Our question: which of 12 films that contain cerium has a maximum atomic spin moment of 0.71 μB, within 0.02 μB? We calculate the maximum atomic spin moment for one candidate at a time, with PBE in VASP 6.6.1. From earlier calculations, we have the following values of mean nearest-neighbour distance.

| candidate | crystal structure | film | mean nearest-neighbour distance (Å) |
|---|---|---|---|
| LaCe2Te3(001) | – | 10 Å, Ce at the surface | 3.144 |
| CeFeNiSi(001) | Cmcm | 4.0 Å | 2.250 |
| CeFeSi(100) | P4/nmm | 6.1 Å | 2.448 |
| CeCuAgGe2(100) | I-4m2 | 4.2 Å | 2.597 |
| Ce2Al2SiGe(010) | Imm2 | 4.2 Å | 2.651 |
| CeAsS(100) | P4/nmm | 3.9 Å | 2.655 |
| CeSi(001) | Pnma | 5.9 Å | 2.690 |
| CeAl2Ga2(100) | I4/mmm | 4.2 Å | 2.725 |
| Ce2BiO2(101) | I4/mmm | 3.9 Å | 2.403 |
| La2CeSn9(111) | – | 8 Å, La at the surface | 3.307 |
| Ce2TeO2(101) | I4/mmm | 3.9 Å | 2.397 |
| CePtSi2(001) | Cmcm | 4.2 Å | 2.590 |

We can use a trend seen in films that contain cerium. Those with a larger mean nearest-neighbour distance mostly have a larger maximum atomic spin moment.

We begin with CeAl2Ga2(100). Its calculated maximum atomic spin moment is 0.94 μB. Since the value exceeds the target, the next candidate should have a smaller mean nearest-neighbour distance. This is Ce2BiO2(101), at 2.403 Å, which yields 0.64 μB. A linear estimate from the last two results points to a mean nearest-neighbour distance near 2.478 Å. The closest remaining candidate is CeFeSi(100), with 2.448 Å. Its result is 0.28 μB. The result for CeFeSi(100) moved away from the target. This goes against the rule of thumb. So the mean nearest-neighbour distance is not all that counts. We carry on. Since the value is too low, a crystal with a larger mean nearest-neighbour distance is chosen next. This is CeAsS(100), with 2.655 Å, and it gives 0.70 μB. That is our crystal. In total we made four runs.